One of 15 films with (100) faces is to be found whose ionisation energy is 5.363 eV, to within 0.200 eV. LAK calculations in VASP treat one candidate at a time. Structures had been relaxed with r2SCAN before these calculations. Each candidate's band gap, as found in earlier calculations, is given in the table.

```json
[
  {"candidate": "Li2CN2(100)", "crystal structure": "I4/mmm", "film": "3.7 Å", "band gap (eV)": 3.808},
  {"candidate": "KMgBi(100)", "crystal structure": "P4/nmm", "film": "12.2 Å", "band gap (eV)": 0.500},
  {"candidate": "SnO2(100)", "crystal structure": "Pbcn", "film": "9.5 Å", "band gap (eV)": 1.758},
  {"candidate": "YClO(100)", "crystal structure": "P4/nmm", "film": "9.7 Å", "band gap (eV)": 4.787},
  {"candidate": "P3N5(100)", "crystal structure": "Imm2", "film": "3.9 Å", "band gap (eV)": 0.169},
  {"candidate": "RbO(100)", "crystal structure": "Immm", "film": "12.5 Å", "band gap (eV)": 1.425},
  {"candidate": "PbHBrO(100)", "crystal structure": "Pnma", "film": "7.3 Å", "band gap (eV)": 3.365},
  {"candidate": "Si5Ge(100)", "crystal structure": "Imm2", "film": "5.8 Å, H-capped", "band gap (eV)": 2.040},
  {"candidate": "HfSnO4(100)", "crystal structure": "Cmmm", "film": "6.8 Å", "band gap (eV)": 2.389},
  {"candidate": "Sc3InN4(100)", "crystal structure": "I4/mmm", "film": "4.5 Å", "band gap (eV)": 1.657},
  {"candidate": "LiC(100)", "crystal structure": "Immm", "film": "10.9 Å", "band gap (eV)": 3.841},
  {"candidate": "Ge(100)", "crystal structure": "P4_32_12", "film": "5.9 Å, H-capped", "band gap (eV)": 1.935},
  {"candidate": "B3P2N(100)", "crystal structure": "Imm2", "film": "7.5 Å", "band gap (eV)": 1.429},
  {"candidate": "SnPbTeSe(100)", "crystal structure": "P4/nmm", "film": "4.4 Å", "band gap (eV)": 1.247},
  {"candidate": "CdSeO4(100)", "crystal structure": "Pmn2_1", "film": "13.1 Å", "band gap (eV)": 2.858}
]
```

In earlier results for films with (100) faces, band gaps and ionisation energies mostly rise together. A larger band gap thus suggests a higher ionisation energy. P3N5(100) is calculated first and gives 5.132 eV. Too low, so next a crystal with a larger band gap: KMgBi(100), at 0.500 eV. It gives 3.536 eV. Here the rule of thumb fails: KMgBi(100) moved the result away from the target. Band gap is not the whole story. The search goes on. To raise the result, the next crystal has a larger band gap: Ge(100), 1.935 eV, giving 5.367 eV. This matches the target of 5.363 eV, so this crystal is the one sought. The search ends after three runs.